A search over crystals of space group C2/m that contain oxygen for a target minimum direct gap

We have 8 crystals of space group C2/m that contain oxygen. We want one with a minimum direct gap of 2.800 eV, give or take 0.060 eV. Each candidate is calculated separately with PBEsol in Quantum ESPRESSO 7.5. The geometries were fixed in advance. They had been relaxed with PBE. Each candidate comes with a known mean atomic mass. The table shows these values.

```
candidate  mean atomic mass (u)
ScInO3                     41.6
LaNbPb2O6                  74.2
YGaO3                      41.3
ScGaO3                     32.5
GeSn3O8                    46.4
TaNbO5                     50.6
Sr4ScNbO8                  44.0
ScAlO3                     24.0
```

Earlier results give us a hint for crystals of space group C2/m that contain oxygen. Those with a higher mean atomic mass mostly have a smaller minimum direct gap. We let this guide the choice. Take Sr4ScNbO8 first. It gives 2.379 eV. We fell short. So we pick YGaO3, which has a lower mean atomic mass of 41.3 u. The result is 2.781 eV. That result falls inside the tolerance. The search ends here with this crystal, after two runs.